Finding the right biaxial strain in the (10-10) plane for a target volume per atom in ZnCdTeSe (R3m)

For ZnCdTeSe (R3m), I searched for the biaxial strain in the (10-10) plane that sets its volume per atom to 27.33 Å³, within 0.06 Å³, using LDA in the unnamed code. Only the following settings could be computed: -2.4, -1.2, 0, +1.2 and +2.4 %.

The first calculation, at 0 %, comes out at 27.02 Å³.
So far the value was too low. It is well established that stretching a crystal usually gives it more volume, so the next setting to try was +2.4 %, and it gave 27.66 Å³.
Drawing a straight line through the last two results, I expect the target near +1.2 %. I ran the closest available setting, +1.2 %, and got 27.34 Å³.
Since this is within the tolerance, there was no need for another run.